Crystals that contain lutetium: looking for a chosen bulk modulus

The question now is which of 9 crystals that contain lutetium has a bulk modulus of 81 GPa, to within 4 GPa. I calculate the bulk modulus with MACE-MPA-0 in MACE 0.3.16, one candidate at a time.

For each candidate the volume per atom is already available from earlier calculations. I list them here.

| candidate | structure | volume per atom (Å³) |
|---|---|---|
| LuScGe2O7 | C2 | 13.22 |
| Lu2BiSb | R-3m | 29.00 |
| LuYO3 | P-3m1 | 13.26 |
| LuGa2InO6 | P-3m1 | 12.05 |
| LuMnHg2 | P4/mmm | 21.21 |
| Na2LaLuO4 | I-4m2 | 14.77 |
| LuYTa2O8 | C2 | 12.32 |
| Lu4TiSe4O4 | C2/m | 18.29 |
| Lu2Sn2O7 | Fd-3m | 12.54 |

Earlier results for crystals that contain lutetium show that those with a larger volume per atom mostly have a lower bulk modulus. I use this to guide my choice.

The first candidate is LuScGe2O7. It gives 140 GPa.

That is too high, so I turn to a crystal with a larger volume per atom: LuMnHg2, at 21.21 Å³. It gives 63 GPa.

A straight line through the last two results puts the target at a volume per atom of about 19.34 Å³. Of the crystals left, Lu4TiSe4O4 comes nearest, at 18.29 Å³, and it gives 80 GPa.

This is close enough to the target of 81 GPa, so I stop here with this crystal after three runs.